# Minimum direct gap of ZrHfO4 (P-4m2) as a function of biaxial strain in the (001) plane

The task: find the biaxial strain in the (001) plane at which the minimum direct gap of ZrHfO4 (P-4m2) comes to 6.43 eV, within 0.01 eV. The runs use HSE06@PBE in GPAW 26.7.0. Before these calculations, the crystal structures had been relaxed with another method, PBE. We may pick from -1.5, -1, -0.5 and 0 %. No other setting can be run.

We start at 0 %. The result is 6.35 eV. At the end of the range, the first run gave a value that is too low. That leaves settings on one side only. Next is -1 %, which gives 6.43 eV. That is close enough to 6.43 eV. The search stops after two runs.